# Searching crystals that contain germanium for a chosen minimum direct gap

There are 13 crystals that contain germanium to choose from. We want one whose minimum direct gap is 3.391 eV, to within 0.100 eV. The minimum direct gap is calculated for each candidate in turn, with SIESTA at the PBE+U level. Structure relaxation was done separately, with PBE. Each candidate comes with a known mean atomic mass, shown here.

| candidate | structure | mean atomic mass (u) |
|---|---|---|
| HfTi2GeO8 | Imm2 | 39.57 |
| Hf2GeO6 | Immm | 58.40 |
| HfGeO3 | Amm2 | 59.82 |
| HfGeSn2O8 | Imm2 | 51.38 |
| Zr2SiGeO8 | I-4 | 34.26 |
| Zn2GeSnO6 | R3 | 41.81 |
| Si2GeO6 | C222 | 24.98 |
| Si3GeO8 | C2/m | 23.74 |
| TiGe2O6 | C2 | 32.12 |
| Si2GeO6 | C2 | 24.98 |
| GeO2 | C222_1 | 34.88 |
| MnGeO3 | R-3 | 35.11 |
| ZrGeO3 | Amm2 | 42.37 |

We pick candidates using earlier results for crystals that contain germanium. In that group, a higher mean atomic mass mostly means a smaller minimum direct gap.

For ZrGeO3, the first candidate, we get 3.016 eV. Too low. We move to a lower mean atomic mass and try HfTi2GeO8 (39.57 u). The result is 1.708 eV. HfTi2GeO8 went the wrong way. The mean atomic mass alone does not decide the outcome. Since the value is too low, we look for a lower mean atomic mass. Si3GeO8 has 23.74 u. It gives 3.400 eV. The result is close enough to the target. So this crystal is the one we wanted.